The thickness of a film with (100) faces giving a surface energy of 2.803 J/m² ± 0.001 J/m² for FeB2 (Pnma) is sought. Runs are made with r2SCAN in GPAW 26.7.0. Calculations can be carried out at 4.8, 7.2, 9.6 and 11.9 Å and at no other settings.

The search begins at 9.6 Å, which gives 2.806 J/m². This is too high. The direction is not known from one run, so a second run is made at 4.8 Å. It gives 2.726 J/m². The target lies between the results at 4.8 Å and 9.6 Å, so 7.2 Å is taken next. It gives 2.803 J/m². This is within the tolerance, and the search ends.

The runs are summarised in the following table, in order of execution.

| thickness (Å) | surface energy (J/m²) |
|---|---|
| 9.6 | 2.806 |
| 4.8 | 2.726 |
| 7.2 | 2.803 |